Setting the volume per atom of Al (fcc) through the share of Al replaced by Ag

The aim is to find the share of Al replaced by Ag at which Al (fcc) has a volume per atom of 16.697 Å³, to within 0.030 Å³. Calculations use MACE-MPA-0 in MACE 0.3.16. The choice of setting is limited to 0, 25, 50, 75 and 100 %.

At 0 %, the first run gives 16.469 Å³. The first run was at an end of the available range, and the result came out too low. This leaves settings on one side only. The next choice is 50 %, which gives 16.763 Å³. The results at 0 % and 50 % bracket the target. We run at 25 % and get 16.685 Å³. This value is within the tolerance of the target. The search took three runs in total.